Aim: find the biaxial strain in the (0001) plane at which ScFeBi2O6 (R3) has a density of 7.58 g/cm³, within 0.01 g/cm³. Method: PET-OMat-S, run in UPET. Runs are possible only at -1, -0.5, 0, +0.5 and +1 %.

A first run is made at -0.5 %. It gives 7.63 g/cm³.

So far the result is too high. It is known that stretching a crystal usually lowers its density. The search therefore moves to 0 %, which gives 7.58 g/cm³.

This lies close enough to the target of 7.58 g/cm³, and the search stops after two runs.